# Picking one of the crystals of space group Cm by its band gap

Among 13 crystals of space group Cm, we looked for one with a band gap of 0.900 eV, within 0.060 eV. The band gap was calculated with revPBE in GPAW, candidate by candidate. A prior relaxation with PBE supplied the crystal structures.

The table below lists the known mean atomic mass of each candidate.

| candidate | mean atomic mass (u) |
|---|---|
| Sc2Ge2Te5 | 97.02 |
| AlGa2InSb4 | 96.04 |
| Ta5NbW6 | 175.06 |
| AlGaInP3 | 50.74 |
| Al2SbAs | 62.66 |
| Sc2Al3BN6 | 22.14 |
| Sc2Sn2Te5 | 107.26 |
| Ga2Ge2Te5 | 102.52 |
| CdSn2O3 | 66.30 |
| Ge2TeS | 76.23 |
| Cs4Te5Se | 124.86 |
| MgMnSe2 | 59.30 |
| K4AgAuBiSb | 99.00 |

We relied on a trend seen in crystals of space group Cm. Where the mean atomic mass was higher, the band gap was mostly smaller. The next candidate was picked on that basis.

1. A first calculation on Sc2Al3BN6 gave a band gap of 2.230 eV.
2. The result was above the target. We chose Ga2Ge2Te5, whose mean atomic mass was higher at 102.52 u. It gave 0.000 eV.
3. The linear estimate gave a mean atomic mass of about 70.08 u. CdSn2O3, at 66.30 u, was the nearest candidate left. Its result was 0.918 eV.

This crystal met the target of 0.900 eV. The search ended.